A scan over the pressure to reach a wanted lattice parameter c for Sr2HfSnO6 (P4/mmm)

Using VASP with LDA, we search for the pressure at which Sr2HfSnO6 (P4/mmm) has a lattice parameter c of 4.020 Å, to within 0.004 Å. Runs can be done at 0, 3, 6, 9 and 12 GPa, but not at any setting in between or beyond.

A first calculation at 0 GPa yields 4.061 Å.

The current result is too high. Given that pressure usually shortens the lattice parameters, the setting 3 GPa is the sensible next step, and it yields 4.039 Å.

A straight line through the last two runs reaches the target at about 5.6 GPa. The nearest available setting is 6 GPa, which gives 4.019 Å.

This result is close enough, so no further runs are needed.

Here is the full list of runs, kept in the order in which we made them.

| pressure (GPa) | c (Å) |
|---|---|
| 0 | 4.061 |
| 3 | 4.039 |
| 6 | 4.019 |